Search among tungsten-doped crystals that contain oxygen for a target change in volume per atom

The question is which of 14 tungsten-doped crystals that contain oxygen has a change in volume per atom of 0.94 %, within 0.07 %. The change in volume per atom is calculated with r2SCAN in the unnamed plane-wave code, one candidate at a time. Earlier calculations give the distance to the site's neighbours for every candidate. The table lists them.

| candidate | crystal structure | defect | mean distance to neighbours (Å) |
|---|---|---|---|
| HfSiO4 | I4_1/amd | W-doped, cell of 48 atoms | 1.869 |
| MoO3 | P2_1/c | W-doped, cell of 32 atoms | 1.944 |
| Mg3Nb6O11 | P-3m1 | W-doped, cell of 40 atoms | 2.100 |
| MoPbO4 | I4_1/a | W-doped, cell of 24 atoms | 1.787 |
| Ba2Nb5O9 | P4/mmm | W-doped, cell of 32 atoms | 2.076 |
| LiNbO2 | P6_3/mmc | W-doped, cell of 32 atoms | 2.114 |
| Sr2ZnMoO6 | I4/m | W-doped, cell of 40 atoms | 1.917 |
| TaAlO4 | Pbcn | W-doped, cell of 48 atoms | 1.986 |
| SrTiO3 | cubic perovskite | W-doped, cell of 40 atoms | 1.935 |
| TaNbO5 | Immm | W-doped, cell of 28 atoms | 1.895 |
| ZrO2 | P2_1/c | W-doped, cell of 24 atoms | 2.109 |
| ZrSiO4 | I4_1/amd | W-doped, cell of 48 atoms | 2.179 |
| PbSb2O6 | P-31m | W-doped, cell of 54 atoms | 1.968 |
| Sr2TiO4 | I4/mmm | W-doped, cell of 63 atoms | 1.943 |

Earlier results cover tungsten-doped crystals that contain oxygen. Within this group, the change in volume per atom is mostly smaller when the distance to the site's neighbours is larger. This trend guides the next choice. Run 1: W-doped LiNbO2. Result: −0.52 %. The value lies below the target. So the next candidate should have a smaller distance to the site's neighbours. W-doped SrTiO3 is chosen, at 1.935 Å. Its result is 0.96 %. The tolerance is met. This crystal is the result of the search.